Task: find the biaxial strain in the (0001) plane at which the volume per atom of AlGaIn2O6 (P-6m2) reaches 11.683 Å³, within 0.020 Å³. We answer this with PBEsol calculations in SIESTA. You can run the calculation at -1, 0, +1 and +2 %, but at no other setting.

Run 1 is at 0 %. We get 11.454 Å³. With +2 % we get 11.693 Å³. We chose this setting because the last value was too low and stretching a crystal usually gives it more volume.

That meets the target of 11.683 Å³. No more runs are needed. By interpolation between the runs, the value 11.683 Å³ lies at about +1.92 %.